The question addressed is which of 13 crystals that contain selenium has a formation energy of -0.56 eV/atom, within 0.02 eV/atom. The formation energy is calculated one candidate at a time with PET-OMat-S+D3(BJ) in UPET. The following table lists the mean nearest-neighbour distance of the candidates, taken from earlier calculations.

| candidate | structure | mean nearest-neighbour distance (Å) |
|---|---|---|
| Bi6Te3Se4S2 | Cm | 2.903 |
| Zn3TeSe2 | I-4m2 | 2.494 |
| ZnHgTeSe | Pmm2 | 2.581 |
| In8Se5S3 | Pm | 2.594 |
| Mo2TeSe3 | Cm | 2.558 |
| W3MoSe4S4 | Pm | 2.446 |
| ZrHfSn2Se8 | C2 | 2.542 |
| SnSeS | P2_1/m | 2.629 |
| Sb2Te2Se | C2/m | 2.802 |
| W4Te3Se5 | Pm | 2.583 |
| Sb3AsTe4Se2 | Pm | 2.851 |
| BiSb3Te3Se3 | Pm | 2.929 |
| GeSn3Se6S2 | P-3m1 | 2.661 |

Among crystals that contain selenium, a larger mean nearest-neighbour distance has mostly been found together with a higher formation energy in earlier results. The choice of the next candidate is guided by this. A first calculation was made for W4Te3Se5, giving -0.36 eV/atom. That is too high, so the next candidate should have a smaller mean nearest-neighbour distance: W3MoSe4S4, with a mean nearest-neighbour distance of 2.446 Å. It gives -0.78 eV/atom. From a straight line through the last two points, the target is expected at a mean nearest-neighbour distance of about 2.518 Å. The run was made for Zn3TeSe2, whose mean nearest-neighbour distance of 2.494 Å is closest, giving -0.55 eV/atom. The result matches the target, -0.56 eV/atom, and this crystal is accepted. The search is completed after three runs.